Using PBE as run in VASP 6.6.1, calculations are performed for AlN (rock salt) at several values of the biaxial strain in the (001) plane until its density lies within 0.01 g/cm³ of 4.19 g/cm³. Runs can be carried out only at -3, -2, -1 and 0 %, so the answer has to be found among these settings.

At 0 %, the first run gives a value of 4.04 g/cm³. So far the value is too low. Since stretching a crystal usually lowers its density, the next setting should lie on the side that corrects this, and -1 % was chosen. It gave 4.09 g/cm³. By a linear estimate from the two most recent runs, the target lies at about -3.0 %. The calculation at the nearest available setting, -3 %, gives 4.19 g/cm³. This result lies close enough to the target, so no further runs are needed.